The aim is to find the biaxial strain in the (0001) plane at which GaInAs2 (R3m) has a mean nearest-neighbour distance of 2.5310 Å, to within 0.0020 Å. Each trial setting is calculated with r2SCAN+D3(BJ) using GPAW 26.7.0. Runs are available at 0, +1.5, +3 and +4.5 % and at no other settings.

The search opens with a run at +1.5 %, which gives 2.5067 Å. The value obtained so far is too low. Since stretching a crystal usually moves its atoms apart, the next run uses +4.5 %, which gives 2.5319 Å. With this result inside the tolerance, we stop after two runs. By interpolation, the setting for exactly 2.5310 Å lies at about +4.39 %.